# Which of the crystals that contain hydrogen has the volume per atom we want

Our task is to find, among 10 crystals that contain hydrogen, a crystal with a volume per atom of 12.6 Å³, within 0.3 Å³. Each candidate gets its own PBE calculation in VASP 6.6.1. The mean atomic mass is known for each crystal, and we list it below:

| candidate | structure | mean atomic mass (u) |
|---|---|---|
| InH | P4/nmm | 58 |
| Li2H | P4/mmm | 5 |
| Ti4H3 | I-43m | 28 |
| BeH2 | P1 | 4 |
| LaAlH6 | R-3m | 21 |
| ZrH6 | Cmm2 | 14 |
| ZrH5 | P6/mmm | 16 |
| Na3H | Cu3Au type | 17 |
| CaPtH2 | P6/mmm | 59 |
| NbH8 | I4/mmm | 11 |

For crystals that contain hydrogen, earlier results tell us something useful: when the mean atomic mass is higher, the volume per atom is mostly larger too. So we let the mean atomic mass steer the search. We try ZrH5 first and find 5.8 Å³. Since we're below the target, we try Ti4H3, with its higher mean atomic mass of 28 u. It gives 10.8 Å³. That lands too low. We choose InH, which has a higher mean atomic mass of 58 u, and get 16.6 Å³. Here the search comes up empty. The rule and the data so far tell us to look for a mean atomic mass between 28 u and 58 u. We go through the remaining candidates, and none of them lies there. Of all the results, the value for Ti4H3, 10.8 Å³, comes nearest.